# Finding the share of P replaced by As at which In4SbP3 (P-43m) reaches a chosen volume per atom

The aim here is to find the share of P replaced by As at which the volume per atom of In4SbP3 (P-43m) reaches 27.822 Å³, within 0.100 Å³. This is done with calculations using PET-MAD-S 1.6 in UPET. Calculations can only be carried out at the following settings: 0, 33.3, 66.7 and 100 %.

The first run, at 66.7 %, gives 29.240 Å³. So far the value is too high, and one run cannot tell which way to go. The second run, at 33.3 %, gives 28.527 Å³.

A straight line through the last two runs reaches the target at about 0 %. The nearest setting available is 0 %, which gives 27.834 Å³. This is within the tolerance of the target, so the search ends here.